Matching a set value of work function in a screen of films that contain carbon

The question addressed was which of 8 films that contain carbon attains a work function of 4.037 eV, within 0.040 eV. The work function was calculated successively for single candidates, using PBEsol with VASP.

Values of mean nearest-neighbour distance from earlier calculations are collected below for all candidates.

```
candidate      crystal structure   film  mean nearest-neighbour distance (Å)
CrMoCN(11-20)               P3m1  8.3 Å                                1.974
TaSiC2(11-20)             P6_3mc  6.4 Å                                1.886
SiC(100)                    Pmma  7.5 Å                                1.759
Ta2CN(11-20)                P3m1  6.5 Å                                1.996
TiTaCN(11-20)                R3m  4.6 Å                                2.087
ZrHfCN(110)               P4/mmm  4.6 Å                                2.202
Hf4CN3(010)                 C2/m  8.0 Å                                2.163
ZrHf3CN(010)                Amm2  3.8 Å                                2.198
```

Among films that contain carbon, a larger mean nearest-neighbour distance has mostly been found together with a smaller work function in earlier results. The choice of the next candidate is guided by this. The first candidate was ZrHfCN(110), for which a work function of 2.641 eV was obtained. A result below the target was obtained, so TaSiC2(11-20) was selected, having a smaller mean nearest-neighbour distance of 1.886 Å. The calculation gave 4.022 eV. This crystal meets the tolerance and is recorded as the result of the search, which required two runs.